### Finding the biaxial strain in the (0001) plane that gives VCr3Si4 (R3) the wanted mean nearest-neighbour distance

Task: find the biaxial strain in the (0001) plane at which the mean nearest-neighbour distance of VCr3Si4 (R3) reaches 2.328 Å, within 0.001 Å. Each trial is a PBEsol calculation in GPAW 26.7.0. For this exercise, the available settings are limited to 0, +0.8, +1.6 and +2.4 %.

A first calculation at +2.4 % yields 2.337 Å.

So far the result is too high, and it is known that stretching a crystal usually moves its atoms apart. The search therefore continues with +1.6 % and obtains 2.329 Å.

With 2.329 Å at +1.6 %, the search is finished after two runs.